## The maximum zone-centre phonon frequency without LO shift of crystals of space group R3m: selection of a crystal with the wanted value

Among 14 crystals of space group R3m, one with a maximum zone-centre phonon frequency without LO shift of 446.89 cm⁻¹ within 20.00 cm⁻¹ is searched for. Each candidate is calculated in turn with PET-MAD-S 1.6 using UPET. The mean nearest-neighbour distance of each candidate is known from earlier calculations and is listed below.

<table>
<tr><th>candidate</th><th>mean nearest-neighbour distance (Å)</th></tr>
<tr><td>AlIn4P5</td><td>2.495</td></tr>
<tr><td>Al2GaInSb4</td><td>2.683</td></tr>
<tr><td>ZrMoCN</td><td>2.210</td></tr>
<tr><td>BeGeAs2</td><td>2.312</td></tr>
<tr><td>HfSiGe2</td><td>2.459</td></tr>
<tr><td>Cu2PBr</td><td>2.264</td></tr>
<tr><td>MgSnTeC</td><td>2.324</td></tr>
<tr><td>Si4GeSnN8</td><td>1.864</td></tr>
<tr><td>Al2Ga3Sb3As2</td><td>2.545</td></tr>
<tr><td>Ca2TeSe</td><td>2.900</td></tr>
<tr><td>Al2PN</td><td>2.023</td></tr>
<tr><td>Al5AsP4</td><td>2.378</td></tr>
<tr><td>GaAlP2</td><td>2.365</td></tr>
<tr><td>Hf2Si3Ge4C</td><td>2.292</td></tr>
</table>

In choosing among the candidates, use is made of the observation that, for crystals of space group R3m, a larger mean nearest-neighbour distance mostly goes with a lower maximum zone-centre phonon frequency without LO shift. Si4GeSnN8 is calculated first, giving 922.07 cm⁻¹. This is too high, so a crystal with a larger mean nearest-neighbour distance is taken next: AlIn4P5, with 2.495 Å. It gives 438.86 cm⁻¹. The crystal sought is thus identified after two runs.